Target: an effective hole mass of 0.58 mₑ (tolerance 0.02 mₑ) among 14 crystals that contain tellurium. I run PBE+D3(BJ) in CP2K 2026.2 on one candidate after another.

Table of band gap for the candidates, taken from earlier calculations:

| candidate | band gap (eV) |
|---|---|
| K3TeF (Pm-3m) | 2.52 |
| Ga2TeSe (P-3m1) | 0.46 |
| Cd6Te3Se2S (Cm) | 0.48 |
| MgPb5Te3Se3 (P3m1) | 0.61 |
| La4Te3S3 (R3m) | 0.84 |
| Sb6Te6Se2S (Cm) | 0.30 |
| Cs5KTe2H2 (I4/mmm) | 1.92 |
| LaAlTe3 (P3m1) | 0.38 |
| Bi4Sb4TeSe5S6 (Pm) | 0.33 |
| Cd5TeSe2S2 (I-4m2) | 0.48 |
| MgZn5Te3Se3 (P3m1) | 0.66 |
| Zn4CdTe2S3 (R3m) | 0.33 |
| MgZn2Cd2Te5 (R3m) | 0.78 |
| In6TeSe3S2 (Cm) | 0.44 |

I go by a trend from earlier results for crystals that contain tellurium: the ones with a larger band gap mostly also have a larger effective hole mass. Run 1 is K3TeF, giving 0.68 mₑ. Above target, so I go to Cs5KTe2H2, with a smaller band gap of 1.92 eV, and get 0.59 mₑ. That is the one. I stop here.